The aim is to find the strain along [1-100] under uniaxial stress at which the band gap of TaCuN2 (R-3m) reaches 1.490 eV, within 0.010 eV. Calculations with GLLB-SC in GPAW answer this. The geometries used here come from an earlier relaxation with r2SCAN. Runs could be carried out at -3, -2, -1 and 0 % and at no other setting.

The first run, at 0 %, gives 1.769 eV. The first run was made at an extreme setting. Its result was too high. This left only the settings on one side as candidates. The next choice was -2 %, which gave 1.592 eV. A linear estimate from the last two results points to about -3.2 %. The run at -3 %, the closest available setting, gives 1.491 eV. The result meets the target of 1.490 eV within the tolerance. No further run is needed, and the search ends after three runs.

The table that follows records each run in the sequence in which it was performed.

| strain (%) | band gap (eV) |
|---|---|
| 0 | 1.769 |
| -2 | 1.592 |
| -3 | 1.491 |